My question here is simple: what strain along [1-100] under uniaxial stress brings the band gap of SnS2 (CdI2 type) to 1.839 eV, give or take 0.010 eV? To find out, I ran HSE06@PBE calculations in GPAW. The structures themselves come from an earlier relaxation with PBE+D3(BJ). The settings available to me were limited to -3.6, -2.4, -1.2 and 0 %.

I began with 0 %, which gives 2.058 eV. At the edge of the available range, the first setting gives a value above the target. The search is thus restricted to one side. Setting -1.2 % is tried next and yields 2.016 eV. The last step helped but was not enough. Going on to -2.4 %, I obtained 1.972 eV. The direction was right, the distance too short. At -3.6 %, further on, I get 1.846 eV. That is close enough to the target of 1.839 eV, so the search ends after four runs.